Searching crystals of space group Pmmm for a wanted maximum zone-centre phonon frequency without LO shift

Which of 10 crystals of space group Pmmm has a maximum zone-centre phonon frequency without LO shift of 374 cm⁻¹, within 9 cm⁻¹? To find out, we calculate the maximum zone-centre phonon frequency without LO shift with PET-MAD-S 1.6 in UPET 0.3.1, one candidate at a time.

The mean atomic mass is already known for every candidate and is listed in the table below.

```json
[
  {"candidate": "CsCdI2Br", "mean atomic mass (u)": 115.8},
  {"candidate": "ZrNb3C4", "mean atomic mass (u)": 52.2},
  {"candidate": "CaZn2SbP", "mean atomic mass (u)": 64.7},
  {"candidate": "Hf2NbVSi4", "mean atomic mass (u)": 76.6},
  {"candidate": "CsKCa2Sb2", "mean atomic mass (u)": 82.6},
  {"candidate": "Zr2TiVSi4", "mean atomic mass (u)": 49.2},
  {"candidate": "CsKCa2P2", "mean atomic mass (u)": 52.4},
  {"candidate": "AgPtW3Mo3", "mean atomic mass (u)": 142.8},
  {"candidate": "CsKCa2As2", "mean atomic mass (u)": 67.0},
  {"candidate": "Cd2Sn2Te3S", "mean atomic mass (u)": 109.6}
]
```

For crystals of space group Pmmm, earlier results show that the mean atomic mass and the maximum zone-centre phonon frequency without LO shift mostly move in opposite directions, so that a higher mean atomic mass goes with a lower maximum zone-centre phonon frequency without LO shift. We used this trend to pick the next candidate.

We start with CsKCa2Sb2. Its maximum zone-centre phonon frequency without LO shift is 180 cm⁻¹. That is too low. The next candidate should have a lower mean atomic mass, so we choose Zr2TiVSi4, with 49.2 u, and obtain 376 cm⁻¹. That matches the target of 374 cm⁻¹, and so this crystal is the one sought. The search took two runs in total.